**Pressure as a control parameter for the minimum direct gap of Ta2Pb2O7 (Fd-3m)**

The question addressed here is at which pressure the minimum direct gap of Ta2Pb2O7 (Fd-3m) reaches 1.631 eV, within 0.004 eV. It is answered by PBE calculations in SIESTA. The set of settings at which runs are possible is limited to 0, 3, 6 and 12 GPa.

The first run, at 6 GPa, gives 1.618 eV. This is too low, and a single run does not show in which direction to move. A second run is therefore made at 12 GPa, giving 1.573 eV. The straight line through the two most recent results meets the target at roughly 4.3 GPa. At 3 GPa, the nearest setting that can be used, the calculation gives 1.640 eV. The search ends without a suitable setting. Although 1.631 eV lies between the results for the adjacent settings 3 GPa and 6 GPa, both fall outside the tolerance. The nearer result is that for 3 GPa, 1.640 eV, and a straight line between the two reaches the target at about 4.2 GPa.

The runs described above are listed below in the order in which they were performed.

```
pressure (GPa)  minimum direct gap (eV)
6                                 1.618
12                                1.573
3                                 1.640
```